The runs below search for the strain along [11-20] under uniaxial stress that gives YB2 (P6/mmm) a volume per atom of 11.905 Å³, allowing 0.010 Å³ either way. They were done with PBEsol in the unnamed code. The settings covered by the runs are -1, 0, +1 and +2 %. No other settings can be checked with this data.

Starting at 0 %, the calculation gives 11.825 Å³.

Because stretching a crystal usually gives it more volume, a value that is too low tells us which side to search next. The next setting is +1 %, with a result of 11.909 Å³. The result is within the tolerance, so the search stops here.